**Electronic permittivity of Si (diamond) as a function of pressure**

At which pressure does the electronic permittivity of Si (diamond) reach 13.146, within 0.007? Calculations with PBEsol in ABINIT 10.8.3 are used to find out. For this, the options are 0, 1.5, 3, 4.5 and 6 GPa, with nothing outside that list.

We start at 0 GPa, which gives 13.299.

Run one used an extreme setting, and its value was too high. That leaves settings on one side only, and 3 GPa comes next, giving 13.203.

Using a straight line through the two latest runs, the estimate is about 4.8 GPa. The nearest setting available is 4.5 GPa. Result: 13.172.

Drawing a straight line through the last two results puts the target near 5.8 GPa. We run the nearest available setting, 6 GPa, and get 13.151.

This result is within tolerance, and the search is done.